**On the biaxial strain in the (0001) plane required for a given volume per atom of ScTe (NiAs type)**

The question considered here is which biaxial strain in the (0001) plane gives ScTe (NiAs type) a volume per atom of 26.23 Å³, to within 0.04 Å³. It is answered with PET-OMat-S calculations carried out in UPET. The set of settings at which calculations were possible is limited to 0, +1, +2 and +3 %.

A first run is made at +2 %, giving 26.47 Å³.
Given that the present result is too high, and given that stretching a crystal usually gives it more volume, the appropriate next setting is 0 %. It gives 25.98 Å³.
On a linear estimate from the last two points, the target should be reached at roughly +1.0 %. At +1 %, the nearest setting available, the calculation gives 26.21 Å³.
This lies within the tolerance around the target of 26.23 Å³, and the search ends after three runs.